## Volume per atom screening across crystals that contain zinc

Question: which of 12 crystals that contain zinc has a volume per atom of 14.75 Å³, within 0.60 Å³? Volume per atom was calculated one candidate at a time with PBE in SIESTA.

Candidates with their known mean atomic mass:

```
candidate        structure  mean atomic mass (u)
Zn4SiGe2SnN8            P1                  41.6
Zn6SnTe6Se              Cm                  96.8
ZnAlPt        half-Heusler                  95.8
BaZnFeH6             F-43m                  29.4
Mg2ZnSe2S            I-4m2                  50.7
Zn2SnO4             spinel                  44.8
Zn2CuAuGe2             R3m                  89.4
ZnCd2S3             Cmc2_1                  64.4
MgZn4CdO6             P2/m                  41.2
Na2TaZnO4            P-6m2                  44.5
La2ZnAu             P4/mmm                 135.0
ZnAg2SnS4            I-42m                  66.0
```

For crystals that contain zinc, previous results show a trend: higher mean atomic mass, mostly larger volume per atom. The choice of candidates follows it.

1. The calculated volume per atom of MgZn4CdO6, the first candidate, is 10.66 Å³.
2. That is below target. Next is ZnCd2S3, with a higher mean atomic mass of 64.4 u. Result: 24.32 Å³.
3. Linear estimate from the last two points: mean atomic mass about 48.1 u. Nearest candidate left: Mg2ZnSe2S at 50.7 u. Result: 25.05 Å³.
4. Mg2ZnSe2S breaks the expected trend, which shows that mean atomic mass does not account for everything. Since the value is too high, a lower mean atomic mass is needed. Zn4SiGe2SnN8, with 41.6 u, gives 12.07 Å³.
5. Fitting a line through the last two results gives a mean atomic mass of roughly 43.5 u. Of the remaining crystals, Na2TaZnO4 comes closest with 44.5 u, and gives 14.35 Å³.

That is close enough to 14.75 Å³ to be within the tolerance, so this crystal is the one sought.